## Screening of crystals of space group R-3m for a target band gap

The target is a band gap of 4.17 eV, with a tolerance of 0.20 eV, and the candidates are 11 crystals of space group R-3m. Their band gap is calculated individually with PBE+U in VASP. From earlier calculations, the volume per atom of the candidates is as follows.

| candidate | volume per atom (Å³) |
|---|---|
| ZnGeN2 | 9.7 |
| NaLaO2 | 16.5 |
| CoNiO2 | 9.5 |
| NaLuO2 | 13.6 |
| V2O5 | 17.7 |
| MnCoO2 | 10.5 |
| NaScO2 | 12.0 |
| NaCrO2 | 10.7 |
| CoAgO2 | 11.2 |
| CoPtO2 | 10.5 |
| NaYO2 | 14.1 |

Earlier results for crystals of space group R-3m show that those with a larger volume per atom mostly have a larger band gap. This guides the choice of the next candidate.

The first calculation, for ZnGeN2, yields a band gap of 0.83 eV. Too low a result calls for a larger volume per atom. The candidate NaYO2, at 14.1 Å³, gives 4.27 eV. This crystal is therefore the one sought, and the search ends.